## The maximum zone-centre phonon frequency without LO shift of crystals of the CsCl type: a search for a target value

Among 14 crystals of the CsCl type, we look for a maximum zone-centre phonon frequency without LO shift of 233.92 cm⁻¹. Anything within 7.00 cm⁻¹ will do. The maximum zone-centre phonon frequency without LO shift comes from PBE calculations in GPAW, done for one candidate after another.

To guide the choice, we use the mean atomic mass. It is known for all candidates, as listed below.

| candidate | mean atomic mass (u) |
|---|---|
| TiZn | 56.6 |
| ZnCu | 64.5 |
| InRh | 108.9 |
| AlIr | 109.6 |
| GaNi | 64.2 |
| ZnAu | 131.2 |
| CoRu | 80.0 |
| MgRh | 63.6 |
| AlCu | 45.3 |
| MnPd | 80.7 |
| IrRu | 146.6 |
| BaCd | 124.9 |
| BeCo | 34.0 |
| AlRu | 64.0 |

For crystals of the CsCl type, past results show a trend. When the mean atomic mass is higher, the maximum zone-centre phonon frequency without LO shift is mostly lower. We let this guide the search.

1. The first candidate is InRh. Its maximum zone-centre phonon frequency without LO shift comes out at 164.35 cm⁻¹.
2. Since the value is too low, a crystal with a lower mean atomic mass is chosen next. This is MnPd, with 80.7 u, and it gives 196.34 cm⁻¹.
3. A linear estimate from the last two results points to a mean atomic mass near 47.6 u. The closest remaining candidate is AlCu, with 45.3 u. Its result is 238.68 cm⁻¹.

So this is the crystal that matches the target of 233.92 cm⁻¹. The search ends.